The task is to find the biaxial strain in the (100) plane that gives ReW2MoS8 (Cm) a mean nearest-neighbour distance of 2.4042 Å, to within 0.0006 Å. The mean nearest-neighbour distance is calculated with PBE+D3(BJ) in VASP 6.6.1. Calculations can be run only at the settings -1, 0, +1 and +2 %.

The first run, at 0 %, gives 2.3962 Å. The current value is too low. Since stretching a crystal usually moves its atoms apart, the setting should move accordingly. The next run uses +2 %. Its value is 2.4045 Å. This meets the target of 2.4042 Å within the tolerance. The search stops after two runs. The exact target of 2.4042 Å would lie at roughly +1.93 %, by interpolation between the runs.